Finding the pressure that gives Si3Ge5 (P3m1) a chosen volume per atom

For Si3Ge5 (P3m1), I searched for the pressure that gives a volume per atom of 20.7 Å³ within 0.1 Å³, using calculations with PBEsol in SIESTA. My calculations are limited to the settings 0, 2, 4 and 6 GPa.

My first run, at 0 GPa, gave 22.0 Å³.

The value so far was too high. Since pressure lowers the volume per atom, I moved to 4 GPa, which gave 21.0 Å³.

Using the last two runs for a linear estimate, I expected the target at roughly 5.2 GPa. At 6 GPa, the closest setting I had, the result was 20.6 Å³.

That is close enough to the target of 20.7 Å³, and the search ended after three runs.

The table below lists all of my runs in the order I made them.

\begin{tabular}{lr}
\hline
pressure (GPa) & volume per atom (Å³) \\
\hline
0 & 22.0 \\
4 & 21.0 \\
6 & 20.6 \\
\hline
\end{tabular}